We have 15 crystals of space group C2/m and want one with a maximum zone-centre phonon frequency without LO shift of 653 cm⁻¹, within 20 cm⁻¹. The maximum zone-centre phonon frequency without LO shift is calculated for one candidate at a time, with PET-OMAD-S+D3(BJ) using UPET 0.3.1.

For each candidate we already know the mean atomic mass, as the following table shows.

```
candidate    mean atomic mass (u)
MgCdCl4                      46.4
Mg2ZnCl6                     36.3
Sc5AlN6                      28.0
Sc2AlInN4                    36.0
Y2Sc3InN6                    42.6
Bi4Te3S3                    131.5
Zn3Bi2S2Cl8                  64.1
LiCuO2                       25.6
Cd3Bi2S2Cl8                  73.5
CaMg2Cl6                     33.5
Li5AgCl6                     29.6
Mg3Bi2S2Cl8                  55.9
TaAs2                       110.3
Sc3Ga2N5                     34.4
YSc2InN4                     43.7
```

For crystals of space group C2/m, a higher mean atomic mass has mostly gone together with a lower maximum zone-centre phonon frequency without LO shift in earlier results. We use this to decide which candidate to try. The search starts with Bi4Te3S3, which gives 238 cm⁻¹. As the value falls short of the target, a crystal with a lower mean atomic mass is chosen next. This is Mg3Bi2S2Cl8, at 55.9 u, and the result is 472 cm⁻¹. That is too low, so the next candidate should have a lower mean atomic mass: Sc5AlN6, at 28.0 u. It gives 716 cm⁻¹. Joining the last two results with a straight line points to a mean atomic mass near 35.2 u. The closest remaining candidate is Sc2AlInN4, at 36.0 u, which yields 666 cm⁻¹. That is close enough to 653 cm⁻¹, and the search ends with this crystal.